Screening crystals that contain phosphorus for a target maximum zone-centre phonon frequency without LO shift

Sought is the one among 10 crystals that contain phosphorus whose maximum zone-centre phonon frequency without LO shift equals 759.46 cm⁻¹ within 20.00 cm⁻¹. Each candidate is calculated in turn with PET-OMat-S using UPET. For each candidate, earlier calculations provide the bulk modulus:

```
candidate         bulk modulus (GPa)
Al4PN3 (R3m)                  140.42
Al6AsP5 (C222)                 79.96
CaMnFeP2 (I-4m2)               83.09
GaIn4P5 (R3m)                  60.23
AlGa4Sb3P2 (R3m)               52.87
Ga5BP6 (P3m1)                  83.14
In4Sb2AsP (Pm)                 43.69
Ga3B2P5 (R3m)                  98.75
Al4As3P (P-43m)                70.74
Ga2In2SbP3 (Cm)                56.23
```

Earlier results for crystals that contain phosphorus show that those with a higher bulk modulus mostly also have a higher maximum zone-centre phonon frequency without LO shift. This guides the choice of candidates.

The first candidate is AlGa4Sb3P2, with a maximum zone-centre phonon frequency without LO shift of 336.61 cm⁻¹. Too low. Moving to a higher bulk modulus, the next choice is Ga3B2P5 (98.75 GPa), which yields 747.28 cm⁻¹. After two runs, Ga3B2P5 gives 747.28 cm⁻¹, which meets the target.